The question for Sc2Cu2SeS3 (C2) is at which pressure its volume per atom reaches 21.156 Å³, within 0.020 Å³. We answer it with PET-MAD-S 1.6 calculations in UPET. It is worth keeping in mind that the runs are limited to a fixed set of settings, namely 0, 0.5, 1 and 1.5 GPa.

At 0 GPa, the starting point, the result is 21.584 Å³. As pressure lowers the volume per atom, and the present value is too high, the search moves towards 0.5 GPa. With this setting we obtain 21.435 Å³. A linear estimate based on the last two runs places the target at roughly 1.44 GPa. At 1.5 GPa, the closest setting we can use, the result is 21.153 Å³. This is within the tolerance of the target, so the search ends here.